The question for CaMgSi2O6 (C2/c) is at which biaxial strain in the (001) plane its band gap reaches 6.302 eV, within 0.020 eV. We answer it with r2SCAN calculations in VASP. The geometries entering these calculations come from an earlier relaxation with LDA. We cannot choose the setting freely, because runs are possible only at -2, -1, 0, +1 and +2 %.

The first run, at 0 %, gives 6.133 eV. Too low, then. To learn which way to go, a second run is made at +2 %, and it gives 5.916 eV. The linear estimate from the last two runs is about −1.6 %. The nearest available setting is −2 %, and there the value is 6.304 eV. With this value inside the tolerance, the search is complete after three runs.